Calculations with RPA@r2SCAN in VASP are used to search 11 crystals with the wurtzite structure for one with a formation energy of -0.337 eV/atom, within 0.020 eV/atom. Only one candidate is calculated at a time. The calculations were performed on structures previously relaxed with r2SCAN.

The mean atomic mass of each candidate is already known and is listed below.

| candidate | mean atomic mass (u) |
|---|---|
| SiGe | 50 |
| AlAs | 51 |
| AlSb | 74 |
| AlN | 20 |
| GaSb | 96 |
| GaP | 50 |
| HgSe | 140 |
| GaN | 42 |
| InSb | 118 |
| PdTe | 117 |
| InP | 73 |

The selection is guided by earlier results for crystals with the wurtzite structure, in which a higher mean atomic mass mostly accompanies a higher formation energy. The first candidate chosen is InSb. Its formation energy is calculated as -0.162 eV/atom. A value above the target calls for a crystal with a lower mean atomic mass. The choice falls on GaSb (96 u), which yields -0.221 eV/atom. Drawing a straight line through the two most recent results places the target near a mean atomic mass of 53 u. The candidate closest to this is AlAs (51 u), which yields -0.662 eV/atom. A straight-line estimate gives a mean atomic mass of approximately 84 u for the target. Of the candidates left, AlSb lies nearest, at 74 u, and a value of -0.323 eV/atom is found. This result is within the tolerance of the target, so the search among the crystals is complete.